The question was which of 8 crystals that contain bromine has a formation energy of 0.2814 eV/atom, within 0.0500 eV/atom. The formation energy was calculated with PBE in VASP, for one candidate at a time. Earlier calculations have already provided the volume per atom of every candidate. These values are listed here:

```
candidate           volume per atom (Å³)
RbAgIBr (R3m)                     36.054
Cs8BaPbBr12 (R-3)                 46.704
KAgIBr (R3m)                      33.836
Sc2PBrCl2 (P4/mmm)                24.063
K2HgSnBr6 (P4/mmm)                37.556
Mg2BiBr (R-3m)                    28.429
Cu3I2Br (Imm2)                    26.541
MoTeBr2N2 (P-6m2)                 18.749
```

Earlier results for crystals that contain bromine show that those with a larger volume per atom mostly have a lower formation energy, and this was used to guide the choice of candidates. First, RbAgIBr was calculated, with a result of −0.9857 eV/atom. Too low, so the search moved to a smaller volume per atom, choosing Sc2PBrCl2 at 24.063 Å³. It gave −1.4844 eV/atom. For Sc2PBrCl2, the result went the wrong way, which shows that the volume per atom does not decide everything. The search was continued from there. To bring the result up, MoTeBr2N2 was taken next, as its volume per atom of 18.749 Å³ is smaller. It gave 0.2940 eV/atom. The tolerance is met, so this is the crystal that was being looked for.